Which of these 8 crystals that contain cadmium has a volume per atom of 32.3 Å³, within 0.4 Å³? We calculate the volume per atom one candidate at a time, using HSE12 in VASP 6.6.1.

The search starts from the known mean atomic mass of each crystal, listed here.

```
candidate       structure  mean atomic mass (u)
HgCdTe2              P3m1                   142
Al2GaCd3As3Se3         Cm                    77
AlCdAsSe              R3m                    73
CdTe             wurtzite                   120
GaCdAsSe              R3m                    84
CdAg2SnTe4          I-42m                   120
CdAg2GeTe4          I-42m                   114
CdAg2SiTe4          I-42m                   108
```

Earlier results on crystals that contain cadmium are used here. In that group, the volume per atom is mostly larger where the mean atomic mass is higher. The first run is on CdAg2SiTe4. It gives 31.5 Å³. The value falls short. A crystal with a higher mean atomic mass should help. CdAg2GeTe4, at 114 u, gives 32.2 Å³. This crystal fits the target 32.3 Å³. The search ends here, after two runs.